This search asks which biaxial strain in the (001) plane gives Al3Cu3Ru4 (Cm) a volume per atom of 13.200 Å³, to within 0.020 Å³. Each step is an r2SCAN calculation in VASP 6.6.1. Each candidate setting must come from this list: -0.8, 0, +0.8 and +1.6 %.

The first run, at 0 %, gives 13.079 Å³. The current value is too low. It is known that stretching a crystal usually gives it more volume, so the search shifts to +0.8 % and finds 13.152 Å³. A straight line through the last two runs reaches the target at about +1.33 %. The nearest available setting is +1.6 %, and it gives 13.229 Å³. The search ends without a match. Settings +0.8 % and +1.6 % sit next to each other and their results enclose the target of 13.200 Å³, but each falls outside the tolerance. The best available is +1.6 %, giving 13.229 Å³. Interpolating linearly between the two puts the target at roughly +1.30 %.

The following table collects each calculation from the text, in the sequence in which it ran.

| strain (%) | volume per atom (Å³) |
|---|---|
| 0 | 13.079 |
| 0.8 | 13.152 |
| 1.6 | 13.229 |